Search for the biaxial strain in the (0001) plane that gives Cd2AsCl (R3m) the wanted strain normal to the plane

At which biaxial strain in the (0001) plane does the strain normal to the plane of Cd2AsCl (R3m) reach -1.6 %, within 0.2 %? This was determined with PBEsol calculations in VASP. Runs are restricted to -2.4, -1.2, +1.2 and +2.4 %.

At -1.2 %, the initial value is 1.2 %. Given that a crystal that is stretched in a plane usually gets thinner across it, and that the value so far is too high, the next setting is +2.4 %. It gives -2.2 %. As -1.2 % and +2.4 % give results on either side of the target, the search continues at +1.2 %, which lies between them. The value there is -1.1 %. Between the adjacent settings +1.2 % and +2.4 % the results enclose -1.6 % without either lying within the tolerance. A linear estimate between them gives about +1.7 %. The closest of the computed results is -1.1 %, obtained for +1.2 %.